Finding the biaxial strain in the (001) plane that gives Be2Cd3Se4S (I-4m2) a chosen minimum direct gap

The aim is to find the biaxial strain in the (001) plane at which Be2Cd3Se4S (I-4m2) has a minimum direct gap of 2.09 eV, within 0.01 eV. Method: mBJ in VASP. All geometries come from an earlier relaxation with HSE06. Calculations can be done at -3, -1.5, 0, +1.5 and +3 % and at no other setting.

A run at 0 % yields 2.16 eV. The value is above the target. With one run the direction is unknown, so a second run follows at +3 %. It gives 2.26 eV. A straight line through the two latest runs points to about -2.1 %. The run at -1.5 %, closest to it, gives 2.09 eV. Close enough to the target. Search finished after three runs.